Selection of a candidate from crystals that contain tantalum on the basis of formation energy

This section describes a search among 13 crystals that contain tantalum for a formation energy of -1.02 eV/atom (tolerance 0.10 eV/atom). Candidates were calculated sequentially with r2SCAN in the unnamed plane-wave code. The following table lists, for each candidate, the volume per atom established in earlier calculations.

```
candidate	structure	volume per atom (Å³)
YTaO4	P2_1	11.855
TiTa4Mo5	P4/mmm	16.459
TaNb2N3	Immm	10.742
ZrTa	P-3m1	20.532
Ta2Se5	Cmmm	28.348
CsLiTaNbO6	R3m	13.597
TaNbMo	I4mm	17.108
Ta2WMo3	P4/mmm	16.360
TaCd2N3	C2/m	12.578
Ti2Ta3NbN6	P-6m2	10.251
Ta5NbN3	Cm	13.310
Ta2Nb3P5	R-3m	16.172
TaV	P-3m1	16.180
```

Earlier results for crystals that contain tantalum show that those with a larger volume per atom mostly have a higher formation energy, and this trend was used to guide the choice of candidates. The first calculation, for YTaO4, yields a formation energy of -3.48 eV/atom. Being below the target, this result points to a larger volume per atom. TaNbMo, with 17.108 Å³, was therefore calculated next and gives -0.13 eV/atom. A straight line through the last two results puts the target at a volume per atom of about 15.712 Å³. Of the remaining candidates, Ta2Nb3P5 comes closest (16.172 Å³), and it gives -0.62 eV/atom. Being above the target, this result points to a smaller volume per atom. Ta5NbN3, with 13.310 Å³, was therefore calculated next and gives -1.04 eV/atom. Its value matches the target of -1.02 eV/atom within the tolerance, so this is the crystal being looked for.